Screening crystals of three elements for their longitudinal speed of sound

We look among 9 crystals of three elements for one with a longitudinal speed of sound of 4.85 km/s, within 0.08 km/s. The longitudinal speed of sound is calculated with PET-OMat-S in UPET 0.3.1, one candidate after another. As a guide, the following table lists the known mean atomic mass of each candidate.

| candidate | structure | mean atomic mass (u) |
|---|---|---|
| ScReC2 | P6_3/mmc | 64 |
| TaCo3Cu2 | Cm | 81 |
| NiWSi4 | C2/m | 59 |
| VNiSi | half-Heusler | 46 |
| CdSn3Te4 | Pm-3m | 122 |
| Ni2PdPt | R-3m | 105 |
| V2Al3As3 | R32 | 51 |
| W6Si2Ge | P-62m | 137 |
| Co5Ni2Pt3 | P3m1 | 100 |

Earlier results for crystals of three elements show that those with a higher mean atomic mass mostly have a lower longitudinal speed of sound. We use this to guide the choice among the candidates. The search opens with VNiSi, which gives 6.75 km/s. To bring the value down, the next candidate is Co5Ni2Pt3, with a higher mean atomic mass, namely 100 u. Its result is 4.75 km/s. We are below the target, so a crystal with a lower mean atomic mass comes next. For TaCo3Cu2, with 81 u, the value is 4.82 km/s. Since the result falls within the tolerance, the search ends with this crystal.